The task is to find, among 12 crystals of three elements, a crystal with a refractive index of 2.509, give or take 0.030. Calculations with PBE, carried out in VASP, are made for one candidate after another.

Each candidate's minimum direct gap is available from earlier calculations, and the table that follows sets these values side by side.

| candidate | minimum direct gap (eV) |
|---|---|
| Ga3AlN4 (P3m1) | 2.14 |
| TiGeO4 (I4_1md) | 1.34 |
| K8SeS3 (Pm-3m) | 2.24 |
| ZrGeO4 (P4/nbm) | 3.53 |
| Al2SbP (Cm) | 0.93 |
| LiMgN (half-Heusler) | 2.33 |
| TiSnO4 (I-4m2) | 2.63 |
| NaAgO (I4/mmm) | 1.39 |
| HfSiO4 (P2_1/m) | 4.76 |
| CaBi2O4 (R3m) | 2.15 |
| Li2CO3 (C2/m) | 4.70 |
| K2HfCl6 (Fm-3m) | 4.10 |

For crystals of three elements, earlier results suggest that the minimum direct gap and the refractive index tend to move in opposite directions: a larger minimum direct gap mostly comes with a lower refractive index. This guides the choice of candidates.

We start with TiSnO4, for which the calculation gives 2.320. The result falls short of the target. We therefore choose Ga3AlN4, with its smaller minimum direct gap of 2.14 eV, and the calculation gives 2.355. Because the last value is too low, the next candidate should have a smaller minimum direct gap. NaAgO, at 1.39 eV, is chosen and yields 2.112. Contrary to the rule of thumb, NaAgO takes us further from the target. The minimum direct gap evidently does not decide everything, and we carry on. Being below the target, the result points toward a smaller minimum direct gap, so we calculate Al2SbP (0.93 eV) and find 3.229. Drawing a straight line through the two latest results, we expect the target near a minimum direct gap of 1.23 eV. The closest remaining candidate is TiGeO4 (1.34 eV), which yields 2.507. With that, the search is over, since this crystal matches the target within the tolerance after five runs.